### Selecting from crystals that contain indium by minimum direct gap

Sought is the one among 9 crystals that contain indium whose minimum direct gap equals 3.467 eV within 0.100 eV. Each candidate is calculated in turn with LAK using VASP. Before these calculations, all structures had been relaxed with PBE.

The mean atomic mass, already known, is listed for each candidate below.

```json
[
  {"candidate": "ScAl2InN4 (I-4)", "mean atomic mass (u)": 33.7},
  {"candidate": "YInN2 (P4/mmm)", "mean atomic mass (u)": 57.9},
  {"candidate": "GaIn3As2P2 (P-4m2)", "mean atomic mass (u)": 78.2},
  {"candidate": "Sc2Ga2InN5 (R-3m)", "mean atomic mass (u)": 41.4},
  {"candidate": "LiMg6InO8 (P4/mmm)", "mean atomic mass (u)": 24.7},
  {"candidate": "Ga2In3BN6 (P3m1)", "mean atomic mass (u)": 48.2},
  {"candidate": "GaInAs2 (R3m)", "mean atomic mass (u)": 83.6},
  {"candidate": "AlInB2N4 (R3m)", "mean atomic mass (u)": 27.4},
  {"candidate": "La2ScInO6 (P2_1/c)", "mean atomic mass (u)": 53.4}
]
```

Earlier results for crystals that contain indium show that those with a higher mean atomic mass mostly have a smaller minimum direct gap. This guides the choice of candidates.

Starting with LiMg6InO8, the calculation gives 3.568 eV. Since the result is too high, the next candidate has a higher mean atomic mass. ScAl2InN4, with 33.7 u, gives 3.477 eV. The target is met by ScAl2InN4, at 3.477 eV.